We determine the biaxial strain in its plane at which the minimum direct gap of Pb2SeS (single layer) reaches 1.29 eV to within 0.01 eV, using LDA (VWN) calculations performed with FLEUR. The geometries used here were obtained from an earlier relaxation with PBEsol. The available runs are restricted to settings of 0, +0.5, +1 and +2 %.

An initial calculation at +0.5 % yields 1.26 eV. The first value is below the target, and a single point cannot show the trend. A run at 0 % therefore follows, giving 1.23 eV. A straight line through the last two runs reaches the target at approximately +1.00 %. The nearest available setting, +1 %, gives 1.29 eV. The value thus meets the target of 1.29 eV within the stated tolerance, and the search ends here after three runs.